Target: a Fermi velocity of 2.915 ×10⁵ m/s, within 0.100 ×10⁵ m/s, among 12 crystals of space group P-6m2. Each candidate is calculated in turn using PBE in VASP.

The mean atomic mass of each candidate is already known and is listed below.

| candidate | mean atomic mass (u) |
|---|---|
| InCo2Sb | 88.6 |
| RuBC | 41.3 |
| ZrWSi2 | 82.8 |
| FeNi3 | 58.0 |
| Cr2SbP | 64.2 |
| SrAlGe | 62.4 |
| IrRu3 | 123.9 |
| TiWSi2 | 72.0 |
| Mo2AsP | 74.4 |
| TaCdSe2 | 112.8 |
| MgCuO2 | 30.0 |
| HfWSi2 | 104.6 |

In crystals of space group P-6m2, as earlier results show, a higher Fermi velocity mostly accompanies a higher mean atomic mass. The search uses this as a guide. A first calculation, for RuBC, gives 3.902 ×10⁵ m/s. As the value is above the target, MgCuO2 is chosen next for its lower mean atomic mass of 30.0 u. It yields 2.853 ×10⁵ m/s. That matches the target of 2.915 ×10⁵ m/s within the tolerance, so this is the crystal looked for, found after two runs.